Finding a crystal with a chosen band gap among crystals that contain tin

Calculations with r2SCAN in VASP 6.6.1 are used to find, among 8 crystals that contain tin, one whose band gap is 2.58 eV within 0.10 eV. Candidates are taken one at a time. Values of the mean nearest-neighbour distance for all candidates, obtained in earlier calculations, are collected in the table below.

\begin{tabular}{lr}
\hline
candidate & mean nearest-neighbour distance (Å) \\
\hline
SnSiO3 (cubic perovskite) & 1.991 \\
NaSn (P4/mmm) & 3.182 \\
MgSn2PbTe4 (Cmmm) & 3.096 \\
WSnO5 (Cc) & 1.873 \\
NiAg2Sn (P3m1) & 2.661 \\
HfSi2SnO8 (Cmmm) & 1.838 \\
HfGeSn4N8 (Pm) & 1.978 \\
HfSnO4 (P2\_1/c) & 2.064 \\
\hline
\end{tabular}

Among crystals that contain tin, a larger mean nearest-neighbour distance has mostly gone with a smaller band gap in earlier results, and the choice of candidates is guided by this. For HfSi2SnO8, the first candidate, the band gap comes out at 3.65 eV. The result is above the target, which points to a crystal with a larger mean nearest-neighbour distance. HfSnO4, whose mean nearest-neighbour distance is 2.064 Å, gives 3.33 eV. On a straight line through the two latest results, the target corresponds to a mean nearest-neighbour distance of about 2.594 Å. Among the remaining candidates NiAg2Sn is nearest, with 2.661 Å. Its value is 0.00 eV. The search was closed after three runs without a match. On the results so far and the rule guiding the search, the crystal sought should have a mean nearest-neighbour distance between 2.064 Å and 2.661 Å, yet none of the untried candidates falls within that interval. The closest value found was that of HfSnO4, at 3.33 eV.